Task: among 13 crystals that contain scandium, find one with a Debye temperature of 535.74 K, within 10.00 K. Method: rigid-ion Morse. Program: LAMMPS. One candidate per run. The volume per atom of every candidate is known from earlier calculations:

| candidate | structure | volume per atom (Å³) |
|---|---|---|
| Li2Sc2SiGe3O12 | P1 | 12.0 |
| LiScO2 | P-6m2 | 11.5 |
| Sc2ZrO5 | Cmc2_1 | 13.7 |
| ScAl3O6 | R32 | 9.3 |
| Sc2O3 | R-3c | 11.7 |
| ScAlO3 | cubic perovskite | 10.0 |
| BaSc2TiO6 | Imm2 | 12.9 |
| SrSc2TiO6 | Imm2 | 12.5 |
| Sc2ZnSiO6 | P2_1/c | 9.9 |
| Sc2Sn2O7 | Fd-3m | 12.2 |
| MgSc4ZnO8 | F-43m | 11.9 |
| ScAlO3 | Imma | 9.8 |
| ScAl3O6 | R3 | 9.2 |

For crystals that contain scandium, earlier results link volume per atom and Debye temperature. A larger volume per atom mostly comes with a lower Debye temperature. The choice below follows this. First candidate: ScAl3O6 (R3). Its Debye temperature comes out at 839.34 K. Too high. So the next candidate has a larger volume per atom. This is BaSc2TiO6, at 12.9 Å³. Result: 506.31 K. A linear estimate places the target near a volume per atom of 12.6 Å³. The next candidate is SrSc2TiO6 (12.5 Å³), the closest of those remaining, with a result of 541.01 K. This is the crystal we were looking for. No further candidate is needed.